The following runs, performed with PBEsol in the unnamed plane-wave code, seek the pressure that brings the Drude plasma energy of Ru (hcp) to 8.970 eV, with a tolerance of 0.010 eV. Calculations are available only at the following settings: 0, 2.5, 5, 7.5 and 10 GPa.

The first run, at 7.5 GPa, gives 9.095 eV. As the result exceeds the target and the direction of change is not yet known, a further run follows at 5 GPa, giving 9.036 eV. Linear estimation from the two latest results suggests a setting of about 2.2 GPa. The nearest one available, 2.5 GPa, returns 8.974 eV. The deviation from the target is within the tolerance, and the search stops here.

The following table records every run discussed here, in the sequence of execution.

```
pressure (GPa)  Drude plasma energy (eV)
7.5                                9.095
5                                  9.036
2.5                                8.974
```